## Search over biaxial strain in the (100) plane for the wanted mean nearest-neighbour distance of Co7W (Pmm2)

This part of the work searches over biaxial strain in the (100) plane for Co7W (Pmm2) until its mean nearest-neighbour distance matches 2.4725 Å to within 0.0010 Å, using PET-OMat-S calculations in UPET 0.3.1. We can carry out the calculations at 0, +0.5, +1 and +1.5 %, and at no other settings.

We started at +0.5 % and got 2.4794 Å.

Our current value is too high, and stretching a crystal usually moves its atoms apart. That tells us which side to search, so the next setting was 0 %, giving 2.4720 Å. This is close enough to the target of 2.4725 Å, and we stop after two runs.